# Choice of isotropic strain for a target shortest interatomic distance of TeS2 (CdI2 type)

Runs with PBEsol in the unnamed code determine at which isotropic strain the shortest interatomic distance of TeS2 (CdI2 type) comes to 2.672 Å, within 0.001 Å. The available settings are limited to -0.61, 0, +0.84 and +2.15 %.

The run at 0 % comes first and gives 2.664 Å.

The current value is too low, and stretching the lattice lengthens the bonds. The search therefore moves to +0.84 %, which yields 2.671 Å. The result is within tolerance, which ends the search after two runs.